### Screening crystals with the fcc structure for a specified elastic constant C12

Among 16 crystals with the fcc structure, one with an elastic constant C12 of 192.81 GPa, within 6.00 GPa, was to be found. Candidates were calculated one at a time with PET-MAD-S 1.6 in UPET.

For each candidate the volume per atom was known beforehand from earlier calculations, as shown in the following table.

| candidate | volume per atom (Å³) |
|---|---|
| Ag | 17.5 |
| Mg | 22.9 |
| Pt | 15.4 |
| Sc | 25.4 |
| Ti | 17.7 |
| Al | 15.9 |
| Lu | 28.3 |
| Re | 14.7 |
| Ru | 13.6 |
| Pd | 14.9 |
| Sb | 27.1 |
| Zr | 23.6 |
| Hf | 22.5 |
| Au | 17.8 |
| In | 26.0 |
| Ca | 43.1 |

For crystals with the fcc structure, a larger volume per atom has been found in earlier results to go mostly with a lower elastic constant C12. The choice was guided by this.

The search was started with Ag, which gave 72.35 GPa. To bring the result up, Ru was taken next, as its volume per atom of 13.6 Å³ is smaller. It gave 191.77 GPa. The tolerance is met, so this is the crystal that was being looked for.